**Crystals of three elements: search for a set band gap**

The target was a band gap of 1.05 eV, within 0.10 eV, among 12 crystals of three elements. Each candidate was calculated separately with PBEsol+D3 in SIESTA 5.4.2.

Values of the formation energy, taken from earlier calculations, were available for all candidates and are listed below.

```
candidate        formation energy (eV/atom)
In2SbP (P-4m2)                        -0.08
Al3BAs4 (P-43m)                       -0.23
ZnSiN2 (R3m)                          -0.88
Ga2PN (Cm)                            -0.37
In2HgTe4 (I-4)                        -0.27
MgZnO2 (Cm)                           -2.16
KNO2 (Imm2)                           -1.20
Mg5ZnSe6 (Cmmm)                       -1.21
Bi2Te2Se (R-3m)                       -0.31
MgZnBr4 (P2/m)                        -1.51
K3CdH5 (I4/mcm)                       -0.31
AgAuS (Cmcm)                           0.04
```

In earlier results for crystals of three elements, those with a higher formation energy had mostly shown a smaller band gap. The candidates were selected on this basis.

The first candidate was AgAuS, with a band gap of 0.00 eV.

A result that low called for a lower formation energy. The next candidate, Ga2PN, with a formation energy of -0.37 eV/atom, gave 0.00 eV.

The result fell short of the target, and ZnSiN2, whose formation energy was -0.88 eV/atom, was chosen for its lower formation energy. It gave 0.88 eV.

A linear estimate from the last two results placed the target near a formation energy of -0.98 eV/atom. The closest remaining candidate was KNO2, at -1.20 eV/atom, which gave 2.35 eV.

The search ended without a match. From the results so far and the rule that guided the search, the wanted crystal was expected to have a formation energy between -1.20 eV/atom and -0.88 eV/atom, but none of the untried candidates fell in that range. The closest result was that of ZnSiN2, at 0.88 eV.